For Sc3AlN4 (C2/m), the goal is a maximum zone-centre phonon frequency without LO shift of 686.61 cm⁻¹, with a tolerance of 1.00 cm⁻¹. The setting to vary is the biaxial strain in the (001) plane, and each run is a PET-OMat-S calculation in UPET 0.3.1. The available runs cover -2.4, -1.6, -0.8 and 0 % and nothing in between.

A first run at 0 % returns 656.87 cm⁻¹.

With the first run at an extreme setting already falling short, the search can move in one direction only. It continues with -1.6 % and obtains 675.01 cm⁻¹.

A linear estimate based on the last two runs lands at about -2.62 %, so the next run uses -2.4 %, the nearest available setting. It gives 686.55 cm⁻¹.

This result falls inside the tolerance, and the search stops here.

The table below lists every run described above, in the order in which it was made.

| strain (%) | max. phonon at Γ, no LO shift (cm⁻¹) |
|---|---|
| 0 | 656.87 |
| -1.6 | 675.01 |
| -2.4 | 686.55 |